This section determines the pressure for which the minimum optical phonon frequency of TiSi2 (Fddd) is 198.48 cm⁻¹ within 0.80 cm⁻¹. All runs use PBEsol in the unnamed code. Runs are available at 0, 3, 6 and 12 GPa and at no intermediate or further settings.

The run at 0 GPa is the first and gives 188.90 cm⁻¹. With the first run at the edge of the range giving too low a value, the search could only move in one direction. 3 GPa was therefore used next and gave 193.65 cm⁻¹. Drawing a straight line through the last two points puts the target near 6.1 GPa. The run at 6 GPa, the nearest available setting, gives 198.06 cm⁻¹. Since this is close enough to 198.48 cm⁻¹, the search is complete.